Calculations with r2SCAN in the unnamed plane-wave code are used to find which of 10 crystals of space group Pm-3m has a mean nearest-neighbour distance of 2.80 Å to within 0.02 Å, treating one candidate at a time. The candidates are listed below together with their mean atomic mass, which is known in advance.

```
candidate,mean atomic mass (u)
Sc3InO,53.14
La3MgO,91.41
Lu3PbS4,107.54
ZrNb3N4,53.25
ZrHf3C4,84.34
Ti3TaC4,46.57
Sc3AlO,35.57
Sc3GaO,44.12
Lu3ZrSe4,116.50
LaC6,30.14
```

In earlier results for crystals of space group Pm-3m, the mean nearest-neighbour distances and mean atomic masses mostly rise together: a higher mean atomic mass goes with a larger mean nearest-neighbour distance. The search draws on this. The first crystal taken up is Sc3InO, and its mean nearest-neighbour distance is found to be 2.40 Å. The result lies below the target. Moving to a higher mean atomic mass, the next candidate is ZrHf3C4 (84.34 u), which gives 2.33 Å. Against the expected tendency, ZrHf3C4 takes the result further from the target. The mean atomic mass evidently does not determine the outcome alone, and the search goes on. To bring the result up, a candidate with a higher mean atomic mass is needed. The next calculation is for Lu3ZrSe4, with a mean atomic mass of 116.50 u, and gives 2.79 Å. This crystal is therefore the one sought, and the search ends here.